# Solution: a crystal among crystals that contain thallium with a set maximum zone-centre phonon frequency without LO shift

The task is to find, among 10 crystals that contain thallium, one whose maximum zone-centre phonon frequency without LO shift is 293 cm⁻¹ to within 10 cm⁻¹. Each candidate is calculated separately with PBE in CP2K.

For each candidate the bulk modulus is already known from earlier calculations:

| candidate | structure | bulk modulus (GPa) |
|---|---|---|
| GaTlAsP | R3m | 52 |
| AlTlSb2 | P-4m2 | 38 |
| TlPbI3 | cubic perovskite | 15 |
| KTlI2 | P-3m1 | 12 |
| Tl3I2Br | P-6m2 | 14 |
| Tl2ICl | P4/mmm | 16 |
| TlCd3 | R-3m | 31 |
| Sc3TlN | Pm-3m | 105 |
| KTlCl2 | P-3m1 | 17 |
| CsTlBrCl | P4mm | 10 |

In crystals that contain thallium, as earlier results show, the maximum zone-centre phonon frequency without LO shift is mostly higher where the bulk modulus is higher. This points to which candidate to take.

First, Tl2ICl is calculated. The result is 67 cm⁻¹. Since the value is too low, we choose GaTlAsP, whose bulk modulus is higher, at 52 GPa. Its result is 320 cm⁻¹. A straight line through the last two results puts the target at a bulk modulus of about 48 GPa. Among the remaining candidates, AlTlSb2 comes nearest, with 38 GPa, and gives 288 cm⁻¹. No further crystals need to be checked, since this one is within the tolerance of the target.